Calculations with PBEsol (GPAW 26.7.0) are used to find the strain along [001] under uniaxial stress that brings the density of ZrTiSiGe (Pmmm) to 5.95 g/cm³, within 0.01 g/cm³. Calculations are available only at the following settings: 0, +1, +2 and +3 %.

An initial run at 0 % gives 6.04 g/cm³. The result so far is too high. Given that stretching a crystal usually lowers its density, +1 % is chosen next and yields 6.01 g/cm³. A straight line through the last two runs reaches the target at about +3.0 %. The nearest available setting, +3 %, gives 5.95 g/cm³. The target of 5.95 g/cm³ is thus reached within tolerance after three runs.